**A target mean nearest-neighbour distance among crystals that contain indium**

To find a crystal with a mean nearest-neighbour distance of 2.36 Å, within 0.02 Å, among 12 crystals that contain indium, we calculate the mean nearest-neighbour distance of the candidates one by one, with PET-OMAD-S in UPET.

For every candidate we already have the mean atomic mass, and the table gives it.

| candidate | mean atomic mass (u) |
|---|---|
| Al5InN6 (P4/mmm) | 28 |
| In3SbAsP (Cm) | 95 |
| Y3ScIn2N6 (Pmmm) | 52 |
| Sc4Al2InN7 (Cm) | 32 |
| InAuS2 (I-42d) | 94 |
| AlGaIn2P4 (R3m) | 56 |
| AlIn3AsP3 (Cm) | 67 |
| In2Ru (Fddd) | 110 |
| Al2InB3N6 (P3m1) | 24 |
| AlIn4As4P (Cm) | 82 |
| Y3Sc2InN6 (P3m1) | 46 |
| Al2InSbAs2 (I-4m2) | 73 |

Earlier results for crystals that contain indium show that those with a higher mean atomic mass mostly have a larger mean nearest-neighbour distance, and this guides the choice.

First we calculate InAuS2 and obtain 2.48 Å. We are above the target, so we move to a lower mean atomic mass and take AlIn4As4P (82 u). The result is 2.54 Å. The result for AlIn4As4P moved away from the target, against the rule of thumb, so the mean atomic mass is not all that counts. We continue with the search. We are above the target, so we move to a lower mean atomic mass and take AlIn3AsP3 (67 u). The result is 2.45 Å. Treating the last two results as lying on a straight line, we expect the target near a mean atomic mass of 52 u. We take Y3ScIn2N6, whose mean atomic mass of 52 u is closest, and get 2.35 Å. The search is complete after four runs, since this crystal meets the requirement.